The aim is to find, among 13 crystals that contain aluminium, a crystal whose minimum direct gap is 2.435 eV to within 0.090 eV. The minimum direct gap was computed with PBEsol in VASP, one candidate at a time.

From earlier calculations, the volume per atom of each candidate is known. We list these values here.

```
candidate            volume per atom (Å³)
LiAlO2 (P3m1)                        10.0
Zn2AlGa2InO8 (Pm)                    11.0
Al3CuAs2Te2 (P-4m2)                  24.9
Al4In2As3P3 (Cm)                     23.2
LaAlBi2O6 (Pmn2_1)                   15.4
Al2In3Sb5 (Imm2)                     32.4
Y2ScAl3N6 (P3m1)                     13.4
AlGaCu2Te4 (I-4)                     26.9
Al3InN4 (Pmm2)                       11.6
YAlO3 (R3)                           11.4
Al2GaIn2Sb5 (Imm2)                   31.2
Sc5AlGaN7 (Cm)                       10.6
Al4As3P (P3m1)                       22.3
```

For crystals that contain aluminium, earlier results indicate that the minimum direct gap is mostly smaller where the volume per atom is larger. The choice of candidates follows this trend.

1. A first calculation for Al2In3Sb5 gives 0.266 eV.
2. Since the result is too low, we moved to a smaller volume per atom and calculated LaAlBi2O6 (15.4 Å³), obtaining 2.162 eV.
3. The linear estimate based on the last two results is a volume per atom of about 13.0 Å³. We therefore calculated Y2ScAl3N6, whose volume per atom of 13.4 Å³ is the closest among those left, and obtained 2.467 eV.

This crystal is the one we were looking for, and the search ends here.